Among 10 crystals of space group Cmcm, one with a minimum direct gap of 2.635 eV, within 0.100 eV, was to be found. Candidates were calculated one at a time with PBE in CP2K 2026.2. The crystal structures had been relaxed with r2SCAN before these calculations were made.

The following table lists the mean atomic mass of each candidate, as already known:

```
candidate   mean atomic mass (u)
Cu2O                          48
CsCu2I3                      107
K2TeOF4                       37
K2SeOF4                       31
WPb3BrClO5                    91
CaHf2O5                       60
BaWO4                         64
ZrAl2O5                       28
CsCu2Cl3                      61
TlI                          166
```

For crystals of space group Cmcm, a higher mean atomic mass has been found in earlier results to go mostly with a smaller minimum direct gap. The choice was guided by this. First, CaHf2O5 was calculated, with a result of 4.943 eV. To bring the result down, WPb3BrClO5 was taken next, as its mean atomic mass of 91 u is higher. It gave 2.639 eV. This lies within the tolerance, and the search was stopped after two runs, with this crystal as the result.